Goal: find one of 13 films that contain zinc with a surface energy of 1.455 J/m², within 0.040 J/m². Candidates are calculated one by one with MACE-MPA-0+D3(BJ) in MACE 0.3.16.

Below is the mean nearest-neighbour distance for each candidate. These values come from earlier calculations.

```
candidate,crystal structure,film,mean nearest-neighbour distance (Å)
InGaZnO4(11-20),R3m,8.2 Å,1.9675
Mg5ZnO6(100),C2/m,6.4 Å,2.1032
ZnPbO2(010),P2_1/m,5.5 Å,1.9521
ZnSe2(110),Pa-3,6.6 Å,2.4427
Mg2Zn3O5(100),C2/m,13.6 Å,2.0764
ZnSiN2(100),Pna2_1,7.9 Å,1.7579
MgZn4O5(110),I4/mmm,8.5 Å,2.1317
MgZnTe2(11-20),R3m,8.8 Å,2.6615
MgZnPI(11-20),P3m1,6.4 Å,2.4007
MgZnO2(010),Cm,8.3 Å,1.9381
MgZnCdTe3(10-10),P6_3mc,11.6 Å,2.7119
MgZn5O6(10-10),P31m,9.7 Å,1.9484
ZnCd3O4(010),C2/m,4.9 Å,2.0610
```

In earlier results for films that contain zinc, the mean nearest-neighbour distance and the surface energy mostly move in opposite directions. A larger mean nearest-neighbour distance points to a lower surface energy. This guides the search. We start with ZnCd3O4(010). It gives 1.356 J/m². This is too low. So a crystal with a smaller mean nearest-neighbour distance is next: InGaZnO4(11-20), with 1.9675 Å. It gives 1.311 J/m². InGaZnO4(11-20) goes the wrong way. The mean nearest-neighbour distance alone does not decide the result. We continue. Since the value is too low, we try MgZnO2(010), which has a smaller mean nearest-neighbour distance (1.9381 Å). It gives 1.479 J/m². This crystal meets the target of 1.455 J/m². The search ends here.